Screening of crystals that contain sulfur for a target Debye temperature

A Debye temperature of 313.88 K, within 5.00 K, is the target for a search among 8 crystals that contain sulfur. The calculations use PET-OMat-S in UPET 0.3.1, one candidate after another.

The following table lists the mean nearest-neighbour distance for every candidate, taken from earlier calculations.

```
candidate,mean nearest-neighbour distance (Å)
KTaSO2 (P4mm),2.2100
Ge4SeS3 (Cmmm),2.7296
MgZn5Se2S4 (P3m1),2.3832
Zn2HgSe2S (I-4m2),2.4783
ZnBeS2 (P6_3mc),2.1763
Hf2Sn2TeSe4S3 (P1),2.4844
Pt4Se3S (P-1),2.3916
Sc3AlGa4S12 (R3),2.4066
```

For crystals that contain sulfur, earlier results link a larger mean nearest-neighbour distance to a lower Debye temperature in most cases. The choice of the next candidate follows this trend.

First comes Sc3AlGa4S12. Its Debye temperature is 278.69 K. Too low, so the search moves to a smaller mean nearest-neighbour distance. The choice is MgZn5Se2S4, with 2.3832 Å, which gives 311.87 K. This is the crystal that was looked for, and the search stops here.